We want to find the biaxial strain in the (001) plane at which the in-plane stress of WMoO6 (Amm2) reaches 2.8 GPa, within 0.5 GPa. To answer this, we run calculations with PET-OMat-S in UPET. We can only run the calculations at -1.6, -0.8, +0.8 and +1.6 %.

We start at -1.6 % and obtain -4.9 GPa. The current value is too low, and more stretching needs more tensile stress. The next setting is therefore -0.8 %. It returns -2.5 GPa. Drawing a straight line through the last two results, we place the target at about +0.97 %. At +0.8 %, the nearest setting we can use, the result is 2.5 GPa. Since the value is within the tolerance, the search ends.